The question here is which of 10 crystals of space group I-4 reaches an elastic constant C12 of 43 GPa, within 1 GPa. Candidates are calculated one after the other with PET-OMat-S, using UPET 0.3.1.

For each candidate, the mean nearest-neighbour distance is already known from previous calculations. These values are listed below.

\begin{tabular}{lr}
\hline
candidate & mean nearest-neighbour distance (Å) \\
\hline
Si4GeC5 & 1.9025 \\
Ga2HgSe4 & 2.4953 \\
LiSnBO4 & 1.6312 \\
Cd4HgTe5 & 2.8711 \\
BeAg2SnSe4 & 2.4050 \\
Si9C & 2.1427 \\
Cd2GePbAs4 & 2.5734 \\
LiIn2AgTe4 & 2.7996 \\
Ga5As4P & 2.4418 \\
VGaCu2Se4 & 2.4371 \\
\hline
\end{tabular}

Among crystals of space group I-4, earlier results suggest that the elastic constant C12 mostly falls as the mean nearest-neighbour distance rises. The search uses this to choose the next candidate. The search starts with LiIn2AgTe4, whose elastic constant C12 turns out to be 22 GPa. The last result is too low, so a crystal with a smaller mean nearest-neighbour distance is next: BeAg2SnSe4, whose mean nearest-neighbour distance is 2.4050 Å. It gives 44 GPa. With this result the search is complete. It took two runs in total.